Matching a wanted minimum direct gap among crystals that contain magnesium

Goal: find which of 12 crystals that contain magnesium has a minimum direct gap of 3.42 eV, within 0.20 eV. Candidates are calculated one at a time with PBE0 in VASP. Relaxation of the structures was done earlier, with PBE. The mean atomic mass is available for all candidates:

| candidate | mean atomic mass (u) |
|---|---|
| MgHg3Te2S2 (P3m1) | 118.17 |
| MgCu2SiS4 (Pmn2_1) | 38.47 |
| MgF2 (Pa-3) | 20.77 |
| Mg3As2O8 (P2_1/c) | 26.98 |
| MgZn2CdSe4 (Pm) | 72.92 |
| Mg2Zr3O8 (P6_3mc) | 34.64 |
| MgAu2SiS4 (Pmn2_1) | 71.82 |
| MgAg2SiS4 (Pmn2_1) | 49.55 |
| Lu2MgSe4 (spinel) | 98.59 |
| MgHgTeSe (Pmm2) | 107.87 |
| Mg2ZnPbTe4 (R3m) | 103.95 |
| Mg2Pb2TeSe3 (P3m1) | 103.44 |

Among crystals that contain magnesium, a higher mean atomic mass has mostly gone with a smaller minimum direct gap in earlier results, and the choice follows this.

The first candidate is Mg2Zr3O8, with a minimum direct gap of 6.51 eV. Since the value is too high, we pick MgZn2CdSe4, whose mean atomic mass is higher at 72.92 u. The result is 2.82 eV. A linear estimate from the last two results places the target near a mean atomic mass of 66.70 u. The closest remaining candidate is MgAu2SiS4, at 71.82 u, which gives 3.55 eV. The target of 3.42 eV is met, and the search ends with this crystal.